I sought, among 14 crystals that contain germanium, a crystal with a mean nearest-neighbour distance of 1.8870 Å within 0.0300 Å. The mean nearest-neighbour distance was computed with PBEsol in VASP, one candidate at a time. For each candidate the mean atomic mass is already known. It is listed in the following table.

| candidate | structure | mean atomic mass (u) |
|---|---|---|
| Ge6TeS5 | Cm | 60.3 |
| Si3Ge2Sn | P3m1 | 58.0 |
| Ni6Pd2Si7Ge | Pm | 52.1 |
| Al3GaGeSb2Te | Cm | 74.3 |
| Hf3Ti2Ge3 | P6_3/mcm | 106.1 |
| Y3Ge6N11 | P4bm | 42.8 |
| ZrMoSi3Ge | Amm2 | 57.3 |
| ZrHfSiGeO8 | Pm | 41.5 |
| WSi2GeO8 | P3m1 | 36.7 |
| GeSn | Pmma | 95.7 |
| Si7Ge3Sn2 | Cm | 54.3 |
| ZrSi4Ge2C3 | R3m | 38.5 |
| Ti4SiGe3 | Pmm2 | 54.7 |
| Zn3Ag3GeSn | Pm | 88.9 |

To choose among the candidates, I rely on a trend seen in earlier results for crystals that contain germanium: where the mean atomic mass is higher, the mean nearest-neighbour distance is mostly larger as well. For Ge6TeS5, the first candidate, I obtain 2.5467 Å. The result is above the target. Moving to a lower mean atomic mass, I took WSi2GeO8, at 36.7 u, which gives 1.6951 Å. From the last two results, a linear estimate gives a mean atomic mass of about 42.0 u for the target. The candidate left with the closest mean atomic mass is ZrHfSiGeO8 (41.5 u), and it gives 1.9010 Å. With this, I have found the crystal sought. The search took three runs.